## Finding the share of As replaced by P at which ZrAs2 (Pnma) reaches a given density

The question was which share of As replaced by P gave ZrAs2 (Pnma) a density of 6.53 g/cm³, within 0.10 g/cm³. It was answered with calculations using PBEsol in VASP. Only the settings 0, 37.5, 50, 87.5 and 100 % were available for the runs.

A first calculation was made at 0 %. The result was 7.15 g/cm³.

A value that was too high came from the first run, which had used the setting at the end of the range. The search therefore continued with 50 % on the only side left, and this run gave 6.24 g/cm³.

Following a straight line through the last two points, the target was expected at about 34 %. The next run, at 37.5 %, gave 6.49 g/cm³.

This was within the tolerance of the target, and the search ended after three runs.